Search over strain along [001] under uniaxial stress for a target density in La2Zr2O7 (Fd-3m)

The task is to find the strain along [001] under uniaxial stress at which the density of La2Zr2O7 (Fd-3m) reaches 5.999 g/cm³, within 0.008 g/cm³, using r2SCAN calculations in VASP 6.6.1. Runs are possible at 0, +1.5, +3 and +4.5 % only, so the answer has to be one of these settings.

Starting at +1.5 %, the calculation gives 5.976 g/cm³. With the value too low, the choice of the next setting follows from the fact that stretching a crystal usually lowers its density. It is 0 %, with a result of 6.015 g/cm³. No available setting reaches the target of 5.999 g/cm³ within the tolerance. It lies between the results for the neighbouring settings 0 % and +1.5 %, but neither comes close enough. The closest is 0 %, with 6.015 g/cm³, and a straight line between the two results reaches 5.999 g/cm³ at about +0.6 %.